Which pressure gives InAuTeSe (P3m1) a density of 7.7 g/cm³? A deviation of up to 0.1 g/cm³ is accepted. The density is calculated with PBE+D3 in SIESTA. Only 0, 2, 4 and 6 GPa are open to calculation.

The first run, at 0 GPa, gives 7.0 g/cm³. The value so far is too low. Since pressure raises the density, the next setting is 4 GPa. It gives 7.5 g/cm³. Assuming a straight line through the last two runs, the target falls at about 5.6 GPa. The nearest setting, 6 GPa, gives 7.7 g/cm³. This is within the tolerance. The search ends.